We have 13 crystals that contain phosphorus. We want one with a formation energy of -2.259 eV/atom, give or take 0.080 eV/atom. Each candidate is calculated separately with PBE+U in VASP 6.6.1.

We already know the volume per atom for every candidate from earlier calculations. Here they are.

```
candidate,structure,volume per atom (Å³)
Fe3P2O8,P2_1/c,12.11
Eu2ZnP2,Cmc2_1,24.62
Eu2SnP2,Ibam,28.75
EuGe2P2,P4_2mc,23.67
NaFeP3O9,P-6c2,13.17
Na2VP2O8,P4bm,13.48
V3MnP4O16,Pm,12.37
Fe2P3O10,P2_1/m,12.01
Cd2FePO6,Cmc2_1,12.98
Ca2FePO6,Cmc2_1,13.22
PrGdNi7P4,Pmn2_1,13.81
Co3P2O9,I4cm,13.25
CsCoPO4,P2_1,17.42
```

The volume per atom is a good guide here. For crystals that contain phosphorus, earlier results show that a larger volume per atom mostly means a higher formation energy. We choose candidates with this in mind.

1. The search starts at Fe2P3O10. There the formation energy is -2.399 eV/atom.
2. The value lies below the target. The next candidate should have a larger volume per atom. Cd2FePO6 has 12.98 Å³, and it gives -1.927 eV/atom.
3. This result is too high. So we pick a crystal with a smaller volume per atom. We choose Fe3P2O8, whose volume per atom is 12.11 Å³. It gives -2.306 eV/atom.

This crystal is the one we wanted. The search ends after three runs.